We want to find, among 12 sheets that contain hafnium, one whose minimum direct gap is 2.9 eV to within 0.1 eV. Each candidate is calculated in turn with r2SCAN+rVV10 in VASP 6.6.1.

Below is the mean nearest-neighbour distance of every candidate as obtained in earlier calculations.

| candidate | form | mean nearest-neighbour distance (Å) |
|---|---|---|
| Hf2BrN2Cl | single layer | 2.340 |
| ZrHfSn2S8 | single layer | 2.538 |
| HfTiSe2S2 | 2 layers | 2.497 |
| HfTeSe | single layer | 2.738 |
| ZrHfSn2Se8 | single layer | 2.668 |
| HfSnO3 | 2 layers | 2.087 |
| Hf2IBrN2 | single layer | 2.409 |
| Zr2HfSnSe8 | 2 layers | 2.671 |
| Hf2TiS6 | single layer | 2.466 |
| Hf2BrN2F | single layer | 2.271 |
| HfSe2 | 4 layers | 2.666 |
| HfSeS | 3 layers | 2.581 |

To pick candidates, we rely on what earlier results for sheets that contain hafnium show: those with a larger mean nearest-neighbour distance mostly have a smaller minimum direct gap.

For HfTeSe, the first candidate, the calculation yields 1.0 eV.

Because the result is too low, we choose Hf2BrN2Cl next, whose mean nearest-neighbour distance of 2.340 Å is smaller. Its value is 2.8 eV.

Since the result agrees with the target value, 2.9 eV, within the tolerance, this is the crystal we wanted.